At which pressure does the lattice parameter a of Cs4Ge3S3 (Fmm2) come to 8.788 Å, within 0.008 Å? This is answered by PBEsol calculations carried out in GPAW 26.7.0. Calculations can be carried out only at 0, 0.5, 1 and 1.5 GPa.

The calculation at 0 GPa yields 8.893 Å. It is known that pressure usually shortens the lattice parameters. With the current value too high, 1 GPa was therefore chosen next, and 8.806 Å was obtained.

Not far enough yet. The next run is made further on, at 1.5 GPa, and gives 8.768 Å. The search ends without a match. The results for 1 GPa and 1.5 GPa, which are adjacent settings, bracket 8.788 Å, yet both fall outside the tolerance. 1 GPa comes closest, at 8.806 Å. Linear interpolation places the target at roughly 1.24 GPa.